The task: find the biaxial strain in the (0001) plane that gives MgCO3 (R-3c) a band gap of 7.23 eV, within 0.01 eV. We calculate with HSE06@PBE in GPAW. The crystal structures come from an earlier relaxation with PBEsol. The runs exist for -1.5, -0.75, 0, +0.75 and +1.5 %, and for no other settings.

The first run, at -1.5 %, gives 7.14 eV. With the first run placed at the extreme end of the range and its result too low, the search could only move in one direction. 0 % was therefore tried next, giving 7.19 eV. The linear estimate from the last two runs is about +1.20 %. The nearest setting we can use is +1.5 %. The result is 7.23 eV. This meets the target of 7.23 eV. The search ends.